# Finding the biaxial strain in the (100) plane that gives LaYTa2O8 (C2) the right density

This search looks for the biaxial strain in the (100) plane that brings the density of LaYTa2O8 (C2) to 7.660 g/cm³, to within 0.010 g/cm³, using SevenNet-l3i5 in SevenNet. Because runs can only be performed at -2.4, -1.6, -0.8 and 0 %, the question comes down to choosing among these settings.

At 0 %, the opening run comes out at 7.437 g/cm³.

So far the result is too low. Physics offers a guide here: stretching a crystal usually lowers its density. Following that hint, the next run uses −1.6 % and yields 7.584 g/cm³.

On a linear estimate, the target lies at about −2.43 %. The nearest setting that can be used is −2.4 %, and it gives 7.660 g/cm³.

This is within the tolerance of the target value, so no further runs are needed.

The following table brings all of the runs together, keeping the order in which they were done.

| strain (%) | density (g/cm³) |
|---|---|
| 0 | 7.437 |
| −1.6 | 7.584 |
| −2.4 | 7.660 |